For CaTi2PbSO5 (Amm2), the goal is a mean nearest-neighbour distance of 2.003 Å within 0.001 Å, and the pressure that gives it is sought through r2SCAN+rVV10 calculations in the unnamed code. Only the settings 0, 2.5, 5 and 10 GPa were available for the runs.

The first run, at 0 GPa, gives 2.011 Å.

With the value too high, the choice of the next setting follows from the fact that pressure usually brings the atoms closer together. It is 5 GPa, with a result of 1.997 Å.

According to a straight line through the two latest runs, the target should be met near 2.9 GPa. The nearest setting, 2.5 GPa, gives 2.004 Å.

That result lies close enough to 2.003 Å, so no further run is needed.